Using SIESTA 5.4.2 with WC, we calculate the minimum direct gap of 12 crystals of space group Cm, one at a time, looking for a value of 1.6 eV within 0.1 eV. The following table gives the known mean atomic mass for each candidate.

| candidate | mean atomic mass (u) |
|---|---|
| Ga4P3F3 | 43 |
| Cd5SeS4 | 77 |
| Ga4As3F3 | 56 |
| Zn4Hg4Se3S5 | 91 |
| Al2Ga3Sb3As2 | 78 |
| BaSrTi2O6 | 42 |
| TaNbAl2O8 | 38 |
| Al5InN6 | 28 |
| Al4In2Sb3As3 | 77 |
| Mg3CdO4 | 31 |
| Al4SbP3 | 40 |
| Al2GaIn2P5 | 51 |

In earlier results for crystals of space group Cm, crystals with a higher mean atomic mass have usually had a smaller minimum direct gap. The search makes use of this trend.

1. The first candidate is BaSrTi2O6, whose minimum direct gap comes out at 2.3 eV.
2. Since the value is too high, we try Ga4As3F3, whose mean atomic mass is higher at 56 u. The result is 0.7 eV.
3. A straight line through the last two results puts the target at a mean atomic mass of about 48 u. Of the remaining candidates, Al2GaIn2P5 comes nearest (51 u), and it gives 1.6 eV.

As this falls within the tolerance, the search ends with this crystal, after three runs in total.